## Exercise: screening crystals of four elements for a target shear modulus

We are given 10 crystals of four elements. We look for one whose shear modulus equals 21.40 GPa to within 3.00 GPa. Each candidate is calculated separately with MACE-MPA-0 in MACE 0.3.16.

Earlier calculations provide one number per candidate, the volume per atom. The table shows them.

\begin{tabular}{lrr}
\hline
candidate & structure & volume per atom (Å³) \\
\hline
ZrHf2VN4 & P3m1 & 11.1 \\
CoPt2RuSi8 & P4mm & 15.2 \\
MnAlFeAu & F-43m & 14.1 \\
BaMgC2O6 & R-3m & 12.8 \\
Mg4Cu4AsP3 & P-43m & 16.7 \\
YAl3Ga2N6 & Cm & 12.0 \\
Mg5CdSe4S2 & Cm & 26.3 \\
MgMnCdO3 & P3m1 & 14.5 \\
Al4AsP3O16 & I-4 & 16.6 \\
KLaHf2O6 & Pmm2 & 14.1 \\
\hline
\end{tabular}

For crystals of four elements, earlier results link the volume per atom to the shear modulus. A larger volume per atom mostly comes with a lower shear modulus. The search follows this trend.

The search begins with MnAlFeAu, which gives 42.67 GPa. We are above the target. We therefore move to a larger volume per atom. The candidate Al4AsP3O16 has 16.6 Å³ and gives 22.13 GPa. The value matches the target within the tolerance. This crystal is the one sought, found after two runs.